The density of ScN (rock salt) depends on the biaxial strain in the (001) plane. Using LAK in VASP, we search for the setting that brings it to 4.13 g/cm³, within 0.01 g/cm³. Calculations can be carried out only at the following settings: 0, +1.2, +2.4 and +3.6 %.

The run at 0 % serves as a starting point and gives 4.21 g/cm³. Because the current value is too high and stretching a crystal usually lowers its density, the setting is moved accordingly. The run at +2.4 % gives 4.05 g/cm³. A linear estimate from the last two runs places the target near +1.2 %. We therefore run at +1.2 %, the closest setting available, and obtain 4.13 g/cm³. The result falls within the tolerance, and the search stops after three runs.

All of the runs discussed so far are collected in the following table, in the order of execution.

| strain (%) | density (g/cm³) |
|---|---|
| 0 | 4.21 |
| 2.4 | 4.05 |
| 1.2 | 4.13 |